# A crystal of the required elastic constant C11 among crystals of space group I-4m2

Using SevenNet-l3i5 in SevenNet, we calculated the elastic constant C11 of one candidate at a time, looking among 12 crystals of space group I-4m2 for a value of 147.40 GPa within 9.00 GPa. The table below lists the mean nearest-neighbour distance of each candidate, taken from earlier calculations.

```
candidate   mean nearest-neighbour distance (Å)
BaMnCoAs2                                  2.58
Al2GaSbAs2                                 2.54
AlGa4SbAs4                                 2.51
In3As2P                                    2.64
Si9C                                       2.26
Al5In2P7                                   2.42
AlCoCuIr                                   2.58
LuNbGe2O8                                  1.83
LuNbSiGeO8                                 1.77
VInSi2O8                                   1.71
AlCuAg2                                    2.81
SrCoNiAs2                                  2.54
```

Earlier data on crystals of space group I-4m2 showed a larger mean nearest-neighbour distance mostly paired with a lower elastic constant C11. The next candidate was chosen with this in mind.

Starting with Al5In2P7, we found an elastic constant C11 of 133.50 GPa.

Since the value was below the target, the search moved to a smaller mean nearest-neighbour distance with Si9C, at 2.26 Å, which gave 152.99 GPa.

The result was within the tolerance of the target, which identified this crystal as the one sought.